At which biaxial strain in the (110) plane does the density of AlSb (zinc blende) come to 4.14 g/cm³, within 0.01 g/cm³? I answered this with calculations using PBEsol in CP2K. Only -1.5, -0.75, 0, +0.75 and +1.5 % can be used as settings.

A first run at 0 % results in 4.10 g/cm³. I found the value to be too low. As stretching a crystal usually lowers its density, the next setting to try was -1.5 %, and it gave 4.18 g/cm³. Drawing a straight line through the two most recent results puts the target at roughly -0.75 %. The nearest setting I can use is -0.75 %. It gives 4.14 g/cm³. This is within the tolerance of the target, so I stopped the search here.